**Selection among films that contain oxygen by surface energy**

Here the aim was a surface energy of 1.0 J/m², within 0.1 J/m², among 12 films that contain oxygen. Each candidate was calculated in turn at the rigid-ion Morse level in LAMMPS. The mean nearest-neighbour distance of each candidate, known from earlier calculations, is listed in the following table.

\begin{tabular}{lrrr}
\hline
candidate & crystal structure & film & mean nearest-neighbour distance (Å) \\
\hline
ScAlCu2O4(11-20) & P-3m1 & 6.0 Å & 1.8595 \\
Ba2ZrO4(001) & I4/mmm & 6.7 Å & 2.3365 \\
ScAlO3(11-20) & R3c & 7.6 Å & 1.8327 \\
ZnGeO3(100) & Pnma & 5.1 Å & 1.8378 \\
Sc2O3(11-20) & R3m & 5.1 Å & 2.0271 \\
LiAlO2(11-20) & R-3m & 8.4 Å & 1.8645 \\
SnO2(110) & rutile & 10.2 Å & 2.0051 \\
Mg3Zn2O5(010) & Immm & 4.2 Å & 2.0969 \\
MgGeO3(0001) & R-3 & 18.3 Å & 1.8809 \\
Al4SiO8(001) & C2/m & 22.3 Å & 1.7256 \\
SrCa3O4(11-20) & R-3m & 5.2 Å & 2.3773 \\
TiGeO4(010) & Cmmm & 16.3 Å & 1.8766 \\
\hline
\end{tabular}

For films that contain oxygen, earlier results indicate that the surface energy is mostly lower where the mean nearest-neighbour distance is larger. This served as a guide in the search.

Starting with ZnGeO3(100), we obtain a surface energy of 1.6 J/m². With the value above the target, we turned to Sc2O3(11-20), whose mean nearest-neighbour distance is larger at 2.0271 Å, giving 1.3 J/m². Next, Mg3Zn2O5(010) was chosen for its larger mean nearest-neighbour distance of 2.0969 Å, since the previous value was too high. It yields 1.1 J/m². Accordingly, this is the crystal being sought, found after three runs.